## How the share of S replaced by Se sets the band gap of GaAg2BS4 (I-4)

For GaAg2BS4 (I-4), we look for the share of S replaced by Se that brings the band gap to 1.89 eV, allowing a tolerance of 0.04 eV. Each run is an r2SCAN calculation in the unnamed plane-wave code. For this question, results are available only for 0, 25, 50, 75 and 100 %.

Our starting point is 50 %. There the result is 1.68 eV. The value is below the target. With only one run we cannot yet tell the direction, so we try 0 % next, which gives 2.11 eV. A linear estimate from the last two runs points to about 26 %. The nearest setting we can use is 25 %, and it gives 1.91 eV. This value is close enough to the target, so the search is finished.